### Which of the crystals that contain silicon has the wanted Debye temperature

The target is a Debye temperature of 318.72 K, within 10.00 K, among 12 crystals that contain silicon. Each candidate's Debye temperature is calculated in turn with PBEsol in the unnamed plane-wave code. Previous calculations provide the volume per atom for all candidates, as follows:

| candidate | volume per atom (Å³) |
|---|---|
| Mo2SiGe (Cmmm) | 14.68 |
| V6SiSn (Pm-3) | 13.64 |
| MoSi2 (I4/mmm) | 13.27 |
| Ti2SiN (P6_3/mmc) | 12.02 |
| ZrTaVSi6 (P2) | 14.34 |
| MgZnSiS4 (Imma) | 18.53 |
| SiSn (zinc blende) | 26.96 |
| ZrHfSiC (P4/mmm) | 15.65 |
| TaNbSi2C4 (P3m1) | 12.15 |
| NbW2Si6 (C222) | 13.63 |
| V2Si3Ge (Amm2) | 12.94 |
| TaWSi2Ge2 (P4mm) | 14.60 |

For crystals that contain silicon, earlier results show a lower Debye temperature mostly in those with a larger volume per atom. The search follows this.

First candidate: MgZnSiS4, giving 371.31 K. Above the target. SiSn has a larger volume per atom, 26.96 Å³, and gives 319.77 K. SiSn meets the target with 319.77 K, after two runs.